This search seeks the pressure at which the change in volume per atom of ScInCdO4 (R3m) equals -4.854 % within 0.200 %, computed with SevenNet-0 in SevenNet. Calculations are available only at 2.5, 5, 7.5 and 10 GPa.

Starting at 5 GPa gives -3.414 %. Too high, but the trend is not yet known. A second run at 10 GPa yields -6.297 %. The linear estimate is about 7.5 GPa. Its nearest available setting, 7.5 GPa, returns -4.912 %. This is within tolerance, and the search ends.